10 single layers are candidates. Goal: ionisation energy 5.22 eV within 0.20 eV. The ionisation energy of each is computed in turn with HSE06 in VASP. All crystal structures come from a prior relaxation with r2SCAN.

For each candidate, the band gap is already available from earlier calculations. Values are listed below.

| candidate | band gap (eV) |
|---|---|
| MgI2 | 4.631 |
| W2MoS6 | 2.124 |
| HfTeS | 0.587 |
| SnO2 | 4.381 |
| Pt2SnTe4S2 | 1.604 |
| CaMg2Cl6 | 7.104 |
| BiAs5Te7Se2 | 0.897 |
| Pb3Bi2Sb4Te12 | 1.227 |
| PtSe2 | 1.929 |
| Hf2Se3S | 1.508 |

The choice relies on earlier results for single layers: where the band gap is larger, the ionisation energy is mostly higher.

Pb3Bi2Sb4Te12 is calculated first: 5.55 eV. A candidate with a smaller band gap should bring the value down. The next one is BiAs5Te7Se2, whose band gap is 0.897 eV, and it gives 5.31 eV. This is the crystal that was sought. The search ends.